Screening crystals of three elements by Young's modulus

Which of 13 crystals of three elements attains a Young's modulus of 98.4 GPa, within a tolerance of 6.0 GPa? Candidates are calculated in turn, at the r2SCAN level in the unnamed code.

Earlier calculations give the volume per atom of each candidate, as listed in the table below.

```
candidate         structure  volume per atom (Å³)
Y4InCu3               Im-3m                 22.58
MgZn2O3              P6_3mc                 11.81
NbVO4                Pmn2_1                 12.15
Ta2NbGe3              P-3m1                 17.92
Ti2TaW              Heusler                 16.55
TaNbN2                 Imm2                 10.83
Mg3Te2Se               Immm                 24.38
TaRuGe               P4/nmm                 15.91
Si7Ge4Sn                 Cm                 22.01
Si2Ge3C               I-4m2                 18.00
Cd2AsH               P4/mmm                 18.33
RbSnI3     cubic perovskite                 47.75
BaZrTe3                Pnma                 34.34
```

Which candidate to try is decided with reference to crystals of three elements, for which earlier work shows that a larger volume per atom is mostly accompanied by a lower Young's modulus. We begin with Ta2NbGe3, which gives 192.2 GPa. As the result exceeds the target, the next candidate should have a larger volume per atom. Mg3Te2Se, with 24.38 Å³, yields 89.6 GPa. A linear estimate places the target at a volume per atom of about 23.83 Å³, and the remaining candidate nearest to it is Y4InCu3, whose volume per atom is 22.58 Å³. Its result is 99.5 GPa. As the value lies within the tolerance of the target, this crystal is the one sought, found after three runs.